**Determination of the biaxial strain in the (001) plane yielding a specified volume per atom for Sc2AlN3 (Immm)**

Calculations with r2SCAN in VASP were used to find the biaxial strain in the (001) plane at which Sc2AlN3 (Immm) attains a volume per atom of 10.21 Å³, within 0.05 Å³. No settings other than -3, -1.5, 0, +1.5 and +3 % can be used in the calculations.

The search was begun at 0 %, where 10.48 Å³ was obtained. The result up to this point was too high. This, together with the fact that stretching a crystal usually gives it more volume, led to -1.5 % being calculated next, and 10.23 Å³ was obtained. The value agrees with the target of 10.21 Å³ within the tolerance, and the search was therefore stopped after two runs.